# Searching crystals of space group R-3m for a chosen density

We're looking among 12 crystals of space group R-3m for one with a density of 5.007 g/cm³, give or take 0.200 g/cm³. Each candidate is calculated with SevenNet-l3i5 in SevenNet, one after the other. The mean atomic mass of every candidate is known in advance, so here it is.

```
candidate   mean atomic mass (u)
InAu3O2                      123
YAgS2                         65
LiDy4MnCd2                   117
Al2BiP                        73
Na3Li2F5                      18
BaGaCu2                       84
Mn3Ni3Ge2                     61
MnMo                          75
Li4Mg2SnPb                    50
BaSnF4                        55
SnPb4Se5                     134
Al4NiRu                       45
```

For crystals of space group R-3m, the mean atomic mass and the density have mostly risen together in earlier results: a higher mean atomic mass, a higher density. That tells us where to look next.

First we calculate InAu3O2. The result is 11.262 g/cm³. The value is above the target, so we move to Al4NiRu, with its lower mean atomic mass of 45 u. It gives 4.629 g/cm³. A straight line through the last two results puts the target at a mean atomic mass of about 49 u. Of the crystals left, Li4Mg2SnPb comes nearest with 50 u, and it gives 4.353 g/cm³. Against what the rule of thumb suggests, Li4Mg2SnPb takes us further from the target, which shows the mean atomic mass isn't the whole story. We're under the target, so the next candidate should have a higher mean atomic mass. Mn3Ni3Ge2 has 61 u, and it comes out at 8.795 g/cm³. Using a straight line through the two latest results, we'd want a mean atomic mass of about 52 u. Among those left, BaSnF4 is nearest at 55 u, and its result is 4.920 g/cm³. That meets the target of 5.007 g/cm³ within the tolerance, so this crystal is the answer. The search took five runs.